**Search among crystals of space group R3 for a wanted band gap**

This search went through 15 crystals of space group R3 to find one with a band gap of 3.6 eV, within 0.2 eV, with the band gap obtained for each candidate in turn from LDA calculations in the unnamed code.

The formation energy of each candidate was already known from earlier calculations and is listed below.

| candidate | formation energy (eV/atom) |
|---|---|
| Lu3GaO6 | −3.388 |
| Ga2In2P3F3 | −0.887 |
| Ga2In2As3F3 | −0.871 |
| Ga2In2Sb3F3 | −0.913 |
| Ga2In2N3F3 | −1.214 |
| Co3NiSi4 | −0.719 |
| Sc2AlInO6 | −3.228 |
| Co3Si4Ge | −0.157 |
| Ga2In2Bi3F3 | −0.915 |
| Na2Li2TaNb3O12 | −2.865 |
| Si11Ge | 0.012 |
| ScAlGa2O6 | −2.890 |
| ScAlGaInO6 | −2.804 |
| Sc3GaO6 | −3.440 |
| GaIn3O6 | −1.922 |

Previous results for crystals of space group R3 pointed to a smaller band gap in those with a higher formation energy, and this served as the guide for the search. We started with Ga2In2Bi3F3, which gave 0.0 eV. Since the value was too low, the next candidate had a lower formation energy. This was Lu3GaO6, with a formation energy of −3.388 eV/atom, and it gave 3.9 eV. Drawing a straight line through the last two results gave a formation energy of about −3.198 eV/atom for the target. We chose Sc2AlInO6, whose formation energy of −3.228 eV/atom was nearest among those left, and obtained 3.7 eV. This was the crystal we had been looking for, and the search ended there.